The search covers 12 crystals of space group R3m, with the goal of a density of 5.53 g/cm³ to within 0.10 g/cm³. Candidates are calculated one by one with PET-OMat-S as implemented in UPET.

The mean atomic mass of each candidate is already known and is listed in the table below.

| candidate | mean atomic mass (u) |
|---|---|
| BaMnO3 | 48.05 |
| AgBiAsI | 129.67 |
| GaInSbP | 84.32 |
| Al2In2As3P | 67.42 |
| PdSnSb2 | 117.16 |
| Al2GaInBAs5 | 62.39 |
| CoCuTeSe | 82.26 |
| WSiSn2O8 | 48.11 |
| AlBSbN | 43.39 |
| Si2Ge3Sn2C | 65.44 |
| AlGa6Sb4As3 | 82.65 |
| AlFe4Pd2Bi | 84.02 |

The choice is guided by earlier results for crystals of space group R3m, in which a higher mean atomic mass was mostly accompanied by a higher density.

1. The calculation for CoCuTeSe, the first candidate, gives 7.69 g/cm³.
2. Because the last result is too high, the search moves to a crystal with a lower mean atomic mass, namely BaMnO3 (48.05 u). The result is 5.84 g/cm³.
3. Since the result is above the target, a crystal with a lower mean atomic mass is chosen next. This is AlBSbN, whose mean atomic mass is 43.39 u, and its result is 4.84 g/cm³.

The interval from 43.39 u to 48.05 u is where, according to the results and the guiding rule, the mean atomic mass of the wanted crystal should lie. None of the candidates not yet computed falls inside it, and the search therefore ended without a result. Its closest approach was BaMnO3, at 5.84 g/cm³.